## Searching crystals of space group P3m1 for a chosen minimum optical phonon frequency

We search among 9 crystals of space group P3m1 for one with a minimum optical phonon frequency of 129 cm⁻¹. A difference of 4 cm⁻¹ is allowed. Each candidate is calculated in turn with PBE in VASP 6.6.1. For each candidate, earlier calculations provide the volume per atom. The following table collects them.

| candidate | volume per atom (Å³) |
|---|---|
| Al2GaSb2As | 27.87 |
| VWCO | 11.72 |
| Al5GaP6 | 20.86 |
| Al2InP2N | 18.97 |
| ZnCd2HgSe4 | 28.49 |
| CoCuSbP | 16.00 |
| BeCd3Te2Se2 | 29.55 |
| GaAl3N4 | 10.91 |
| ZrWN | 14.12 |

We choose the next candidate with a rule from earlier results. For crystals of space group P3m1, the minimum optical phonon frequency is mostly lower when the volume per atom is larger.

We begin with CoCuSbP and obtain 65 cm⁻¹.

Too low. We need a smaller volume per atom, so we take GaAl3N4 (10.91 Å³). It gives 131 cm⁻¹.

So this is the crystal we were looking for.